The task is to identify which of 12 crystals that contain palladium has a density of 6.909 g/cm³ within 0.100 g/cm³. Candidates are calculated one after another with optB86b-vdW, using VASP.

Known values of the mean atomic mass are collected for every candidate in the table below.

| candidate | structure | mean atomic mass (u) |
|---|---|---|
| InCuAgPd | P3m1 | 98.16 |
| NiPd2Sn | P4/mmm | 97.56 |
| LiMgHgPd | F-43m | 84.56 |
| MgPd | CsCl type | 65.36 |
| PdSi | NiAs type | 67.25 |
| TiPd7 | Fm-3m | 99.10 |
| FePd | CsCl type | 81.13 |
| In2Ni3Pd | P-6m2 | 85.36 |
| CuPd | CsCl type | 84.98 |
| AgPdSn2 | P-3m1 | 112.93 |
| InNiAgPd | P3m1 | 96.95 |
| Pd2SiGe | P2_1/m | 78.39 |

For crystals that contain palladium, a higher mean atomic mass has been found in earlier results to go mostly with a higher density, and the selection was guided accordingly.

The search is started with CuPd, which gives 10.582 g/cm³. Since the value is too high, the search moves to a lower mean atomic mass. For MgPd, with 65.36 u, 6.902 g/cm³ is obtained. This is within the tolerance of the target, 6.909 g/cm³, and this crystal is therefore identified as the one sought. The search ended after two runs.